We want to find, among 14 crystals that contain aluminium, a crystal with a minimum direct gap of 1.6 eV, allowing 0.2 eV either way. The minimum direct gap is calculated for one candidate after another with G0W0@PBE in VASP. The structures used here were relaxed beforehand with PBEsol, another method. We already have the mean atomic mass for all the candidates, as listed here.

| candidate | mean atomic mass (u) |
|---|---|
| Al2GaSb3 (Imm2) | 81.5 |
| KNaAl2Te4 (I422) | 78.3 |
| AlGa2BN4 (P3m1) | 29.2 |
| AlB2N3 (I-4m2) | 15.1 |
| YAlO3 (Imma) | 32.8 |
| Al4SbAs2P (Pmm2) | 51.3 |
| AlGaAsP (Pm) | 50.7 |
| LaAl2InO6 (R32) | 40.4 |
| AlGa2N3 (P3m1) | 34.7 |
| AlIn2P3 (P3m1) | 58.3 |
| La2AlGaO6 (P4/mmm) | 47.1 |
| YAlN2 (P4/mmm) | 36.0 |
| GaAlSb2 (R3m) | 85.1 |
| KAlO2 (Fd-3m) | 24.5 |

For crystals that contain aluminium, earlier results suggest that a higher mean atomic mass usually goes with a smaller minimum direct gap. This helps us decide which candidate to try.

Starting with AlGa2N3, we get a minimum direct gap of 3.6 eV.

The result is above the target. Following the rule of thumb, we move to a higher mean atomic mass and choose AlIn2P3 (58.3 u), which gives 1.9 eV.

To bring the value down toward the target, we try Al2GaSb3, with a higher mean atomic mass of 81.5 u. The result is 1.6 eV.

This crystal matches the target closely enough, and the search is complete.